The question: which of 11 crystals of space group I4/m has a density of states near the Fermi level of 0.36 states/eV per atom, within 0.03 states/eV per atom? The density of states near the Fermi level is calculated with PBE in VASP 6.6.1, one candidate at a time. The crystal structures were relaxed beforehand with PBEsol.

The mean atomic mass is available for all candidates:

```
candidate  mean atomic mass (u)
ZrTi4N5                   35.27
Sr2NbSnO6                 48.29
CuWPb2O6                  75.78
Ni4Mo                     66.14
Sr2HfRuO6                 55.08
Ba4Sr                    127.39
Al4Cu                     34.29
Sr2TiMoO6                 41.51
CuWPb2Se6                113.56
Al4Pt                     60.60
CuWPb2S6                  85.41
```

Earlier results on crystals of space group I4/m help here. Where the mean atomic mass is higher, the density of states near the Fermi level is mostly higher. The next candidate is chosen on this basis.

The search begins with Ni4Mo, which gives 1.02 states/eV per atom. We are above the target. We pick a crystal with a lower mean atomic mass. That is ZrTi4N5, with 35.27 u, and it gives 0.44 states/eV per atom. Above the target, so we move to a lower mean atomic mass. Al4Cu (34.29 u) yields 0.36 states/eV per atom. This crystal is the one sought. The search took three runs.